# Al3InN4 (Cm): setting the minimum direct gap by strain along [001] under uniaxial stress

The task is to find the strain along [001] under uniaxial stress at which the minimum direct gap of Al3InN4 (Cm) reaches 2.21 eV, within 0.01 eV. We answer this with PBEsol calculations in Quantum ESPRESSO. Runs can only be done at the following settings: -1, -0.5, 0, +0.5 and +1 %.

Starting at +0.5 %, we obtain 2.16 eV. Too low so far. To see which way the value moves, we try +1 % and get 2.14 eV. Wrong direction. The next setting, 0 %, lies on the other side and gives 2.19 eV. The linear estimate from the last two runs is about −0.40 %. At −0.5 %, the nearest available setting, we get 2.21 eV. This value is close enough to the target, and we stop after four runs.